Target: a shear modulus of 61 GPa ± 2 GPa, sought among 14 crystals that contain magnesium. Each candidate is a separate PET-OMAD-S+D3(BJ) calculation in UPET 0.3.1.

Earlier calculations give the following values of mean nearest-neighbour distance for the candidates:

| candidate | mean nearest-neighbour distance (Å) |
|---|---|
| Mg4AsBr3Cl2 (P-62m) | 2.54 |
| Mg5Te2Se2S (Imm2) | 2.56 |
| Mg2ZnCl6 (C2/m) | 2.45 |
| MgZn2CdS4 (Pm) | 2.34 |
| Mg2ZnCdS4 (P3m1) | 2.39 |
| CaMgPb2P4 (I-4) | 2.58 |
| Mg3TeSe2 (P6_3mc) | 2.57 |
| Mg4AsBr4Cl (P-6) | 2.56 |
| CaMgAlAgS4 (I-4) | 2.35 |
| MgCl2 (R-3m) | 2.48 |
| Mg3Bi2S2Cl8 (C2/m) | 2.58 |
| Mg3Zn3Al4N8 (C2) | 1.93 |
| MgZnSe2 (P3m1) | 2.45 |
| Mg2Cd2Te3Se (Fmm2) | 2.64 |

Earlier results for crystals that contain magnesium show that those with a larger mean nearest-neighbour distance mostly have a lower shear modulus, and this guided the choice of candidates.

A first calculation for Mg3Bi2S2Cl8 returns 14 GPa. Too low. Moving to a smaller mean nearest-neighbour distance, the search takes Mg3Zn3Al4N8, at 1.93 Å, which returns 69 GPa. Too high. Moving to a larger mean nearest-neighbour distance, the search takes MgZn2CdS4, at 2.34 Å, which returns 23 GPa. The search was closed at this point. Its rule, together with the values found so far, narrows the mean nearest-neighbour distance of the crystal sought to between 1.93 Å and 2.34 Å. None of the candidates still untried lies within that range, and the closest result remains Mg3Zn3Al4N8's, at 69 GPa.